For ZrHfTi2O8 (Imm2), we look for the biaxial strain in the (001) plane at which the mean nearest-neighbour distance comes to 1.969 Å within 0.001 Å. All runs use PBEsol and are done in Quantum ESPRESSO. Runs can be done at -0.8, 0, +0.8 and +1.6 %, but not at any setting in between or beyond.

A first calculation at 0 % yields 1.964 Å. So far the value is too low. Since stretching a crystal usually moves its atoms apart, the next setting to try is +0.8 %, which gives 1.967 Å. A linear estimate from the last two runs points to about +1.33 %. We use +1.6 %, the nearest setting we can run, and obtain 1.969 Å. That meets the target of 1.969 Å. The search is complete after three runs.